At which biaxial strain in the (0001) plane does the density of ScGaBi2O6 (R-3) come to 8.053 g/cm³, within 0.020 g/cm³? To answer this, MACE-MPA-0 calculations are run in MACE at several settings. Only the settings -3, -2, -1 and 0 % can be computed.

Starting at 0 %, the calculation returns 7.793 g/cm³. A result that is too low can be corrected with a known relation, namely that stretching a crystal usually lowers its density. Following it, the search continues at -1 %, which gives 7.921 g/cm³.

A straight line through the last two runs reaches the target at about -2.0 %. The nearest available setting is -2 %, which gives 8.050 g/cm³. With this result inside the tolerance, the workflow stops, having used three runs in total.